At what biaxial strain in the (0001) plane does the in-plane stress of ScGe2SbTe5 (P3m1) come to -0.387 GPa, within 0.080 GPa? Calculations with rev-vdW-DF2 in Quantum ESPRESSO answer this. The available settings are limited to -1, -0.5, +0.5 and +1 %.

Our first try is at +1 %, which gives 0.818 GPa.

Our current value is too high, and more stretching needs more tensile stress. The search therefore moves to -0.5 %, which gives -0.413 GPa. This is close enough to the target, and no further runs are needed.